The task is to identify, among 11 films that contain molybdenum, a crystal whose density of states near the Fermi level equals 0.397 states/eV per atom within 0.030 states/eV per atom. Calculations are performed with PBE in Quantum ESPRESSO for one candidate at a time. The following table lists the mean nearest-neighbour distance of each candidate, as known from earlier calculations.

| candidate | crystal structure | film | mean nearest-neighbour distance (Å) |
|---|---|---|---|
| TiMo(010) | Cmmm | 7.0 Å | 2.677 |
| NiPt2Mo(100) | – | 9 Å, Ni at the surface | 2.606 |
| MoSi2C3(010) | Imm2 | 4.8 Å | 1.825 |
| W2Mo(100) | C2/m | 14.3 Å | 2.698 |
| MoGe(10-10) | P6/mmm | 6.2 Å | 2.585 |
| HfMoSi(001) | Pnma | 8.2 Å | 2.582 |
| TaMoN2(10-10) | P-3m1 | 10.0 Å | 2.146 |
| VNi4Mo(100) | C2/m | 8.4 Å | 2.502 |
| VMoGe4(010) | P2_1/m | 6.9 Å | 2.551 |
| Nb2MoCN2(11-20) | P-6m2 | 5.9 Å | 2.096 |
| TiMoSi2(100) | Pmn2_1 | 5.9 Å | 2.456 |

The choice of candidate follows a trend seen in earlier results for films that contain molybdenum: where the mean nearest-neighbour distance is larger, the density of states near the Fermi level is mostly higher as well. For MoGe(10-10), with which the search opens, the result is 0.771 states/eV per atom. This is too high, so the next candidate should have a smaller mean nearest-neighbour distance. We choose TaMoN2(10-10), whose mean nearest-neighbour distance is 2.146 Å, and obtain 0.417 states/eV per atom. This crystal thus meets the target within the tolerance, which concludes the search after two runs.